This section finds the biaxial strain in the (100) plane at which the band gap of SiGeN2O (P2_1) comes to 3.345 eV, within 0.020 eV, using calculations with PBEsol in VASP. The crystal structures had been relaxed with PBE before these calculations. Calculations are available only at 0, +0.75, +1.5 and +2.25 %.

Starting at +0.75 %, the result is 3.474 eV. The value is too high, and a single run does not tell which direction to take, so a second run follows at +1.5 %, giving 3.359 eV. The result is within the tolerance, and with that the search is complete after two runs.